Among 9 crystals that contain sulfur, we look for one with a minimum direct gap of 0.23 eV, to within 0.03 eV. Candidates are calculated one after another with PBE+D3(BJ) in GPAW 26.7.0.

The mean nearest-neighbour distance of every candidate is already known from earlier calculations. The table lists these values.

| candidate | structure | mean nearest-neighbour distance (Å) |
|---|---|---|
| WMoS4 | Pmmn | 2.40 |
| W4Se5S3 | Pm | 2.46 |
| ZrS2 | P4_2/nmc | 2.54 |
| HfS2 | Pa-3 | 2.55 |
| Mo2TeS3 | P2_1/m | 2.45 |
| Sc2Sb2Te3S3 | C2/m | 2.68 |
| Pd3P2S8 | P-3m1 | 2.12 |
| ZrHfSe3S | P3m1 | 2.63 |
| MoSeS | C2/m | 2.44 |

The choice of candidate rests on a trend from earlier results for crystals that contain sulfur. Those with a larger mean nearest-neighbour distance mostly show a smaller minimum direct gap. First comes Mo2TeS3, whose minimum direct gap is 1.16 eV. Too high, so we move to a larger mean nearest-neighbour distance. For Sc2Sb2Te3S3, with 2.68 Å, the result is 0.23 eV. Its value matches the target of 0.23 eV within the tolerance, so this is the crystal we were looking for.